Finding a crystal of the right band gap among crystals of space group R3m that contain selenium

We search 14 crystals of space group R3m that contain selenium for a band gap of 0.22 eV, within 0.02 eV, calculating one candidate at a time with LDA in CP2K.

Each candidate has already had its formation energy calculated, and these earlier results are summarised below.

| candidate | formation energy (eV/atom) |
|---|---|
| Cd4SnTe4Se | -0.299 |
| In4TeSeS2 | -0.489 |
| MgZn3Se4 | -0.792 |
| ScSb3Te4Se2 | -0.471 |
| BiSbSe3 | -0.276 |
| Sc4Sb3AsTe4Se8 | -0.817 |
| ScSb3Te2Se4 | -0.507 |
| Hg5Se2S3 | -0.237 |
| GaSbTe2Se | -0.202 |
| BiSb3Se6 | -0.254 |
| InSb3Te4Se2 | -0.200 |
| Sb3AsTe4Se2 | -0.099 |
| MgPbTeSe | -0.688 |
| Tl3BiSe3 | -0.268 |

For crystals of space group R3m that contain selenium, earlier results indicate that the formation energy and the band gap mostly move in opposite directions, with a higher formation energy going with a smaller band gap. We let this guide the search.

For the first candidate, Sb3AsTe4Se2, the calculation gives 0.00 eV. The value is too low. A lower formation energy should help, so we take BiSb3Se6, whose formation energy is -0.254 eV/atom, and obtain 0.00 eV. That is too low, so the next candidate should have a lower formation energy: ScSb3Te4Se2, with -0.471 eV/atom, which gives 0.28 eV. Since the result is above the target, we turn to a crystal with a higher formation energy, namely Cd4SnTe4Se (-0.299 eV/atom). It gives 0.00 eV. After four runs, the search stops without finding the crystal it was meant to find. The rule behind the search and the values obtained so far place the wanted formation energy between -0.471 eV/atom and -0.299 eV/atom, but no remaining candidate has a formation energy in that range. Of the crystals computed, ScSb3Te4Se2 came closest, with 0.28 eV.